Among 8 crystals that contain scandium, a crystal with a minimum direct gap of 2.33 eV, within 0.10 eV, is sought. Candidates are calculated one after the other with LDA+U in VASP 6.6.1.

Earlier calculations provide the volume per atom of every candidate, as shown below.

```
candidate  structure  volume per atom (Å³)
Sc2Ti2Se7       C2/m                  26.0
ScNbPb2O6       Amm2                  13.4
Sc2Ti2O7        C2/m                  12.9
ScTaPb2O6       Amm2                  13.2
ScVPb2O6        Amm2                  12.9
Sc2Ti2S7        C2/m                  22.8
ScPb2SbO6       Amm2                  13.1
Sc2O3          P-3m1                  10.5
```

For crystals that contain scandium, it is known from earlier results that a larger volume per atom mostly goes with a smaller minimum direct gap. Candidates are chosen with this in mind. A first calculation was made for Sc2Ti2Se7, giving 0.42 eV. To bring the result up, a candidate with a smaller volume per atom is needed. The next calculation is for ScNbPb2O6, with a volume per atom of 13.4 Å³, and gives 2.37 eV. A value of 2.37 eV, obtained for ScNbPb2O6, meets the target of 2.33 eV, so no further candidates were calculated after two runs.